The aim here is to find the strain along the line at right angles to a shortest lattice vector under uniaxial stress at which the ionisation energy of CrSBr (single layer) reaches 6.011 eV within 0.007 eV, using WC calculations in PySCF 2.15.1. The geometries were taken from an earlier relaxation with r2SCAN. Runs are available at -2.4, -1.2, 0, +1.2 and +2.4 % and at no other settings, which means the setting in question can only be one of these.

At -1.2 %, the first value obtained is 5.907 eV. The result falls short of the target, and a second point is needed to tell which way to move. At +1.2 %, the value is 5.978 eV. A linear estimate from the last two results places the target near +2.3 %. The closest setting available is +2.4 %, where the value is 6.007 eV. This satisfies the tolerance, and the search is complete.